## Reaching a set density in WMoN2 (Imm2) by changing the biaxial strain in the (010) plane

For WMoN2 (Imm2), which biaxial strain in the (010) plane brings the density to 12.500 g/cm³, within 0.030 g/cm³? We calculate it with r2SCAN, using VASP 6.6.1. Any run has to use one of -1.6, -0.8, 0, +0.8 and +1.6 %. Settings in between are not available.

The first calculation is at 0 %, and it gives 12.660 g/cm³. The value so far is too high. Since stretching a crystal usually lowers its density, the next setting to try is +1.6 %, and it gives 12.383 g/cm³. The linear estimate from the last two runs is about +0.92 %. The nearest setting we can use is +0.8 %: 12.520 g/cm³. This is close enough to 12.500 g/cm³, within the tolerance. The search ends after three runs.